Finding the strain along [010] under uniaxial stress at which TaNbP2 (Imm2) reaches the wanted volume per atom

At what strain along [010] under uniaxial stress does the volume per atom of TaNbP2 (Imm2) come to 15.326 Å³, within 0.010 Å³? The runs below, done with MACE-MPA-0+D3(BJ) in MACE 0.3.16, answer this. Keep in mind that we can run it at 0, +1.5, +3 and +4.5 %, and at no other setting.

The first setting tried was +1.5 %, and it gave 15.130 Å³.

Up to now the value is too low. It is known that stretching a crystal usually gives it more volume. Following that, the search moves on to +4.5 %, where the result is 15.325 Å³.

That meets the target within the tolerance, so there was no need to go further. In all, the search used two runs.